At which pressure does the volume per atom of ScInN2 (P4/mmm) reach 11.770 Å³, within 0.030 Å³? I answer this question with PBEsol calculations in VASP. For this question, I am limited to 0, 3, 6 and 12 GPa.

At 0 GPa the calculation gives 11.940 Å³. My result is too high at this point. Since pressure lowers the volume per atom, the next setting should be 6 GPa. It gives 11.600 Å³. From the last two runs, a straight line suggests about 3.0 GPa. I take 3 GPa, the nearest available setting, which gives 11.764 Å³. The result is close enough to the target, so I end the search after three runs.